Biaxial strain in the (0001) plane needed for a given volume per atom in HfMo3N4 (P-3m1)

This search varies the biaxial strain in the (0001) plane for HfMo3N4 (P-3m1). The target is a volume per atom of 10.18 Å³, give or take 0.03 Å³. The calculations use r2SCAN in the unnamed plane-wave code. The runs are limited to -4.5, -3, -1.5 and 0 %.

We start at 0 %. The result is 10.41 Å³. The current value is too high. The next setting follows from physics, because stretching a crystal usually gives it more volume. We choose −3 %. It yields 9.97 Å³. A linear estimate from the last two runs points to about −1.6 %. We run at −1.5 %, the closest setting available. The result is 10.19 Å³. With 10.19 Å³ at −1.5 %, the target is met after three runs.